Among 9 films with (001) faces we look for a crystal whose ionisation energy is 6.080 eV to within 0.060 eV. Each candidate is calculated separately with LDA, using Quantum ESPRESSO.

Earlier calculations give the following values of band gap for the candidates.

| candidate | crystal structure | film | band gap (eV) |
|---|---|---|---|
| PbS(001) | rock salt | 5.9 Å | 1.480 |
| Mg4ZnO5(001) | Immm | 22.1 Å | 2.043 |
| MgO(001) | rock salt | 8.3 Å | 3.731 |
| SiO2(001) | P4_12_12 | 8.5 Å | 3.696 |
| RuP4(001) | P-1 | 18.5 Å | 0.337 |
| LaYO3(001) | C2/m | 22.9 Å | 3.597 |
| Ti3O5(001) | Cmcm | 4.9 Å | 0.710 |
| FeS2(001) | – | 8 Å, S at the surface | 0.411 |
| MgTi2O5(001) | Cmcm | 9.9 Å | 2.293 |

The choice is guided by a trend seen in earlier results for films with (001) faces: where the band gap is larger, the ionisation energy is mostly higher. The first candidate is MgTi2O5(001). Its ionisation energy comes out as 6.362 eV. Since the value exceeds the target, we turn to a crystal with a smaller band gap, PbS(001) (1.480 eV). Its result is 4.577 eV. Joining the last two results by a straight line gives a band gap of about 2.165 eV for the target. Among those left, Mg4ZnO5(001) is closest, at 2.043 eV, and it gives 4.908 eV. Taken together, the results so far and the rule that guided the search place the wanted crystal at a band gap between 2.043 eV and 2.293 eV. None of the untried candidates falls in that range, so the search ends without a match. The closest result was that of MgTi2O5(001), at 6.362 eV.